The aim is to find the pressure that brings the change in volume per atom of Tl6SiGeF14 (Cmmm) to -9.23 %, to within 0.40 %. Calculations use PBEsol in VASP 6.6.1. Any run has to use one of 1.5, 3, 4.5 and 6 GPa.

At 3 GPa, the first result is -6.75 %. This lies above the target. A second run at 6 GPa sets the direction and gives -11.32 %. Drawing a straight line through the last two points puts the target near 4.6 GPa. We run the closest available setting, 4.5 GPa, and get -9.22 %. That is close enough to the target of -9.23 %, and the search stops here.